### Screening crystals of space group C2/m that contain oxygen for a target minimum direct gap

Worked exercise: from a list of 11 crystals of space group C2/m that contain oxygen, identify one with a minimum direct gap of 2.473 eV, give or take 0.100 eV. The calculations use WC in FLEUR MaX-R8.1 and are done one by one. It should be borne in mind that the atomic positions and cell shapes come from a prior relaxation with PBEsol. For every candidate the mean atomic mass is known beforehand, as listed here.

```
candidate,mean atomic mass (u)
Si3SnO8,28
ScInCu2O4,44
HfTiSn2O8,49
AlGa2Ag3O6,49
ScGaCu2O4,38
Si3GeO8,24
LiNbO3,30
HfSi3O8,33
Mg3ZnO4,25
K2MgHfO4,43
Sr2BiSbO6,60
```

In earlier results for crystals of space group C2/m that contain oxygen, those with a higher mean atomic mass have mostly had a smaller minimum direct gap, so we choose candidates with this in mind. For the first candidate, AlGa2Ag3O6, we obtain a minimum direct gap of 1.117 eV. That is too low, so we turn to a crystal with a lower mean atomic mass: HfSi3O8, whose mean atomic mass is 33 u. It gives 3.376 eV. Drawing a straight line through the two most recent results, we expect the target near a mean atomic mass of 39 u. The closest remaining candidate is ScGaCu2O4, at 38 u, which yields 1.374 eV. After three runs, the position is as follows. The search rule and the values already obtained place the wanted mean atomic mass between 33 u and 38 u, yet no remaining candidate lies within those limits. The nearest we came was HfSi3O8, with 3.376 eV.